Among 10 films with (11-20) faces, one with an ionisation energy of 5.90 eV, to within 0.08 eV, is sought. Each candidate is calculated in turn with PBEsol in GPAW.

For each candidate, the band gap is known from earlier calculations:

| candidate | crystal structure | film | band gap (eV) |
|---|---|---|---|
| BaTiSe3(11-20) | P3m1 | 9.0 Å | 0.8 |
| GeSe(11-20) | R3m | 9.8 Å | 0.5 |
| In2AsN(11-20) | R3m | 3.9 Å | 1.3 |
| AlN(11-20) | wurtzite | 7.8 Å | 2.8 |
| InBP2(11-20) | R3m | 7.3 Å | 0.5 |
| Y2ScAlO6(11-20) | R-3 | 8.2 Å | 3.7 |
| Zn5Si5C5S3O2(11-20) | – | 8 Å, O at the surface | 0.5 |
| InBAs2(11-20) | R3m | 5.7 Å | 0.4 |
| CdHg2S3(11-20) | P3m1 | 6.2 Å | 1.1 |
| ScN(11-20) | P6_3/mmc | 5.5 Å | 1.0 |

The choice among films with (11-20) faces is guided by earlier results. Within films with (11-20) faces, a larger band gap mostly comes with a higher ionisation energy. A first calculation for ScN(11-20) yields 3.21 eV. The target lies above this value, so Y2ScAlO6(11-20), at a larger band gap of 3.7 eV, is calculated next: 6.09 eV. The result exceeds the target. AlN(11-20), whose band gap is smaller at 2.8 eV, follows and gives 5.73 eV. The results so far and the rule guiding the search place the wanted crystal at a band gap between 2.8 eV and 3.7 eV. No untried candidate falls in this range. The closest result was that of AlN(11-20), at 5.73 eV.